Biaxial strain in the (001) plane required for a given mean nearest-neighbour distance of Si7Ge3 (Imm2)

Calculations with PBEsol in the unnamed plane-wave code determine which biaxial strain in the (001) plane brings the mean nearest-neighbour distance of Si7Ge3 (Imm2) to 2.362 Å, within 0.001 Å. Runs are possible only at the following settings: -1.6, -0.8, 0, +0.8 and +1.6 %.

Starting point: 0 %, with a result of 2.370 Å. With the result too high, the search turns to the side indicated by physics: stretching a crystal usually moves its atoms apart. Accordingly, −1.6 % is run next and returns 2.355 Å. A straight line through the two latest results gives about −0.85 %. The nearest setting that can be used is −0.8 %. It gives 2.362 Å. With this result inside the tolerance of the target, the search is complete.